### Choosing the pressure to tune the elastic constant C11 of TiB2 (P6/mmm)

We searched for the pressure that brings the elastic constant C11 of TiB2 (P6/mmm) to 727.16 GPa within 3.00 GPa, using PBEsol in VASP. No setting other than 0, 2.5, 5 and 7.5 GPa can be run.

Starting at 0 GPa, we obtain 677.68 GPa.

With the first run at an extreme setting and its value too low, the search can only continue to one side. 5 GPa gives 711.40 GPa.

From a straight line through the last two runs, the estimate is 7.3 GPa. The run at 7.5 GPa, nearest to it, gives 727.89 GPa.

That is within tolerance, so no further run is needed. The search took three runs.